To locate the biaxial strain in the (001) plane that brings the band gap of KNbO3 (P4mm) to 3.637 eV (tolerance 0.007 eV), we carried out a series of HSE06@PBE calculations with GPAW. Prior to these calculations, the geometries were relaxed with PBE. Calculations are available only at the following settings: -2.4, -1.6, -0.8 and 0 %.

An initial calculation at −1.6 % yields 3.606 eV. As the result lies below the target and a single run does not indicate which way to proceed, we tried −0.8 %, which gives 3.546 eV. The previous change moved the value away from the target. A run on the opposite side, at −2.4 %, yields 3.632 eV. This lies within the tolerance of the target value, and the search therefore stops here.